The aim is a volume per atom of 40.08 Å³ for KCdI3 (cubic perovskite), within 0.50 Å³, by changing the pressure. Each setting was calculated with CHGNet 0.3.0, using the chgnet package. Keep in mind that we can only run the calculations at 0, 2, 4, 6 and 8 GPa, so the answer has to be one of those settings.

A first run at 0 GPa gives 43.25 Å³.

The current result is too high, and pressure lowers the volume per atom. Putting those two together, the next setting to try was 4 GPa. It gave 37.15 Å³.

The last two points, joined by a straight line, hit the target at about 2.1 GPa. The nearest setting to that is 2 GPa, which comes out at 39.85 Å³.

That is within the tolerance, so the search stops here.